### Tuning the mean nearest-neighbour distance of BeTe (zinc blende) by strain along [111] under uniaxial stress

Sought: the strain along [111] under uniaxial stress at which BeTe (zinc blende) has a mean nearest-neighbour distance of 2.409 Å, within 0.001 Å. Calculated with GFN1-xTB in tblite 0.8.0. The available settings are limited to -2, -1, 0, +1 and +2 %.

A first run at 0 % yields 2.405 Å. The current value is too low. It is known that stretching a crystal usually moves its atoms apart. The next setting is therefore +2 %, giving 2.412 Å. Taking the last two runs as a straight line, the target falls at about +1.1 %. The closest setting available, +1 %, yields 2.408 Å. This is within the tolerance. The search is complete after three runs.